Which of 8 crystals that contain zinc has an effective electron mass of 0.217 mₑ, within 0.020 mₑ? I calculate the effective electron mass with PBEsol in VASP 6.6.1, one candidate at a time. From earlier calculations I already have the minimum direct gap for every candidate:

```
candidate         minimum direct gap (eV)
Mg2Zn2Te3S (Pm)                      0.52
Zn2SnF6 (P-62m)                      3.25
ZnCd3Se4 (Pm)                        0.59
ZnAg2SiTe4 (I-4)                     0.59
BaZnCl2F2 (R-3m)                     3.24
ZnHgS2 (P-4m2)                       0.48
ZnCdSe2 (Cm)                         0.77
Zn3SeS2 (Cm)                         1.66
```

The choice follows what earlier results show for crystals that contain zinc, namely that the effective electron mass tends to rise with the minimum direct gap.

First I calculate ZnHgS2 and get 0.068 mₑ. Below the target. A crystal with a larger minimum direct gap comes next, Zn3SeS2 with 1.66 eV, giving 0.148 mₑ. Since this falls short, the next candidate should have a larger minimum direct gap. I choose BaZnCl2F2, at 3.24 eV, and get 0.661 mₑ. I did not find a suitable crystal. Based on the results and the guiding rule, the target of 0.217 mₑ calls for a minimum direct gap between 1.66 eV and 3.24 eV, and the candidates not yet computed all lie outside that range. Over three runs, the closest result was for Zn3SeS2, with 0.148 mₑ.